This section determines the pressure at which In4BiSb3 (I4mm) has a lattice parameter a of 6.8770 Å, within 0.0020 Å, using r2SCAN-L in VASP. Calculations can only be run at 0, 0.5, 1, 1.5 and 2 GPa.

The search begins at 0 GPa, which gives 6.8871 Å. Because pressure usually shortens the lattice parameters, a value that is too high calls for a move toward 1 GPa. The run there gives 6.8637 Å. From a linear estimate through the last two runs, the target lies at about 0.43 GPa. The closest setting, 0.5 GPa, gives 6.8779 Å. Since the result falls within the tolerance of the target, the search ends.